# Setting the lattice parameter a of Nb2SiC (Pmmn) through the pressure

The goal is a lattice parameter a of 3.098 Å for Nb2SiC (Pmmn), within 0.003 Å. We look for the pressure that gives it. The runs use PBE in VASP. The catch is that runs exist for 0, 3, 6 and 12 GPa and for nothing in between.

Start with 12 GPa. The value comes out at 3.061 Å.

The value came out too low. What we know is that pressure usually shortens the lattice parameters. So 3 GPa is the sensible next step. It gives 3.107 Å.

The last two runs define a straight line. That line reaches the target around 4.8 GPa. So we go to 6 GPa, which gives 3.091 Å.

So no available setting meets the target of 3.098 Å. The neighbours 3 GPa and 6 GPa bracket it. Both results miss the tolerance. The nearer one is 6 GPa, giving 3.091 Å. A linear estimate puts the target at about 4.7 GPa.